Question: which of 14 crystals of four elements has a refractive index of 1.712, within 0.040? The refractive index is calculated with PBEsol in VASP, one candidate at a time. We start from known values. Earlier calculations give the following band gap for the candidates:

```
candidate     structure  band gap (eV)
Mg4CdSe4S          Imm2          2.049
Li2PNO2          Cmc2_1          5.730
Cs2NaLuCl6        Fm-3m          5.359
TiSiCO6              P2          3.748
Zr2HfTiO8          Imm2          2.558
Mg2Cd2Te3Se          C2          1.366
CaMgAl4O8         F-43m          4.431
Ba2NbInO6         Fm-3m          3.634
Sc2GaInN4          Pmm2          1.555
SrMgFeH6          F-43m          1.420
Cs2InAgF6         Fm-3m          1.856
Mg3Zn3Te2Se4         Cm          1.441
GaInB2N4             Cm          1.907
ZrHfSi2O8         P-4m2          3.396
```

Earlier data on crystals of four elements help here. Those with a larger band gap tend to have a lower refractive index. So the band gap points to the next candidate.

Start with Zr2HfTiO8. Result: 2.377. The result is above the target. So the next pick is Cs2NaLuCl6, with a larger band gap of 5.359 eV. It gives 1.697. This crystal matches the target 1.712. The search stops after two runs.